Calculations with PBE0@PBE in GPAW 26.7.0 are used to search 11 crystals that contain cadmium for one with a minimum direct gap of 2.0 eV, within 0.1 eV. Only one candidate is calculated at a time. The crystal structures had been relaxed with PBEsol before these calculations were made. The following table gives the known mean atomic mass of every candidate.

| candidate | mean atomic mass (u) |
|---|---|
| CdTe (zinc blende) | 120.00 |
| MgCd3O4 (Amm2) | 53.19 |
| CdSe2 (Pa-3) | 90.12 |
| CdSnO3 (R32) | 55.82 |
| Zn3CdSe4 (Pm) | 78.05 |
| Cd4TeSe2S (Pmm2) | 95.91 |
| MgZn2CdS4 (Pm) | 49.46 |
| CdHgW2O8 (P2) | 67.39 |
| MgCdSe2 (P-4m2) | 73.66 |
| CdPbSe2 (R-3m) | 119.39 |
| BaCdSbF (P4/nmm) | 97.62 |

The selection is guided by earlier results for crystals that contain cadmium, in which a higher mean atomic mass mostly accompanies a smaller minimum direct gap.

A first calculation is made for CdSe2, giving 2.2 eV. As the result is too high, BaCdSbF is taken next, its mean atomic mass of 97.62 u being higher. The calculation gives 1.5 eV. Drawing a straight line through the two most recent results places the target near a mean atomic mass of 92.26 u. The candidate closest to this is Cd4TeSe2S (95.91 u), which yields 2.0 eV. This crystal meets the target within the tolerance, and no further candidates are examined after three runs.